Finding the strain along [1-100] under uniaxial stress that gives AlGaInSb3 (P3m1) the wanted volume per atom

Goal: find the strain along [1-100] under uniaxial stress at which the volume per atom of AlGaInSb3 (P3m1) reaches 32.92 Å³, within 0.02 Å³. Calculations with PW91 in SIESTA answer this. Runs are possible only at 0, +0.75, +1.5 and +2.25 %.

Run one is at 0 % and gives 32.56 Å³.

Next run: +0.75 %, chosen because the value is too low and stretching a crystal usually gives it more volume. It gives 32.67 Å³.

By a straight line through the last two points, the target lies at about +2.45 %. The run at +2.25 %, the closest setting available, gives 32.93 Å³.

Target reached within the tolerance after three runs, so no further runs are needed.

Runs described so far, listed in the order made:

```
strain (%)  volume per atom (Å³)
0                          32.56
0.75                       32.67
2.25                       32.93
```